One by one, 8 crystals that contain magnesium can be calculated with WC in SIESTA 5.4.2. The question is which of them has an effective hole mass of 2.5 mₑ, within 0.1 mₑ. Before these calculations, the crystal structures were relaxed with PBEsol.

Each candidate's band gap has been calculated before. The values are as follows.

| candidate | band gap (eV) |
|---|---|
| MgAlInO4 (R3m) | 2.53 |
| MgCd4Te2Se3 (R3m) | 0.40 |
| MgZn2CdO4 (P3m1) | 0.51 |
| MgSiN2 (Pna2_1) | 4.15 |
| Mg4Pb4SeS7 (Cm) | 1.31 |
| MgZn4O5 (I-4m2) | 1.16 |
| Mg6SnO7 (R-3m) | 0.56 |
| Mg4SiGeO8 (P3m1) | 3.90 |

A pattern from earlier results for crystals that contain magnesium helps here: those whose band gap is larger mostly have an effective hole mass that is larger.

The first candidate is Mg4SiGeO8, with an effective hole mass of 3.4 mₑ. The value is above the target, so the next choice is MgAlInO4, with a smaller band gap of 2.53 eV, and it gives 2.5 mₑ. This is the crystal the search was looking for, found after two runs.